I went looking among 11 crystals that contain carbon for one with an elastic constant C11 of 494.20 GPa (tolerance 10.00 GPa), running the unnamed code with r2SCAN on one candidate after another. The table below lists the formation energy of each candidate, which I took from earlier calculations.

```
candidate  structure  formation energy (eV/atom)
Hf2NbC2N        P3m1                      -1.231
Hf2TiC3        P-3m1                      -1.070
ZrTiC2      I4_1/amd                      -0.968
Ti2NbCN2        P3m1                      -1.470
Nb2SiC         P-6m2                      -0.357
HfC        rock salt                      -1.141
Ti3SiC2     P6_3/mmc                      -0.973
Ta4SiC3     P6_3/mmc                      -0.658
HfTiAsC       P4/mmm                      -0.488
Ti2C           Fd-3m                      -0.796
Mg3InC         Pm-3m                       0.071
```

For crystals that contain carbon, previous results suggest that a higher formation energy tends to mean a lower elastic constant C11, and I picked candidates accordingly.

The first candidate was Mg3InC. Its elastic constant C11 is 122.36 GPa. Too low. Next I took HfC, whose formation energy is lower (-1.141 eV/atom), and got 516.18 GPa. A straight line through the last two results puts the target at a formation energy of about -1.073 eV/atom. Of the crystals left, Hf2TiC3 comes nearest (-1.070 eV/atom), and it gave 498.15 GPa. So this is the crystal I was looking for, and I stopped after three runs.